This section searches 10 crystals of space group C222 that contain silicon for one with a maximum zone-centre phonon frequency without LO shift of 510.97 cm⁻¹ to within 5.00 cm⁻¹, calculating the maximum zone-centre phonon frequency without LO shift of each candidate in turn with PET-OMat-S in UPET. Values of the mean nearest-neighbour distance from earlier calculations are given for each candidate in the table below.

```
candidate,mean nearest-neighbour distance (Å)
TaW2Si6,2.56
Hf3NbSi8,2.60
Hf2TiSi6,2.61
Zr2Ni2IrRuSi4,2.45
WMo2Si6,2.56
Hf2CoNi3Si4,2.38
Hf3TaSi8,2.60
Hf3VSi8,2.58
ZrTi2TaSi8,2.58
TaNb3Si8,2.57
```

In earlier results for crystals of space group C222 that contain silicon, mean nearest-neighbour distance and maximum zone-centre phonon frequency without LO shift mostly move in opposite directions, with a larger mean nearest-neighbour distance corresponding to a lower maximum zone-centre phonon frequency without LO shift. Candidates are chosen accordingly.

1. First, Hf3NbSi8 is calculated, giving 373.07 cm⁻¹.
2. This is too low, so a crystal with a smaller mean nearest-neighbour distance is next: Hf2CoNi3Si4, with a mean nearest-neighbour distance of 2.38 Å. It gives 510.46 cm⁻¹.

With a deviation from 510.97 cm⁻¹ inside the tolerance, this crystal is the one sought.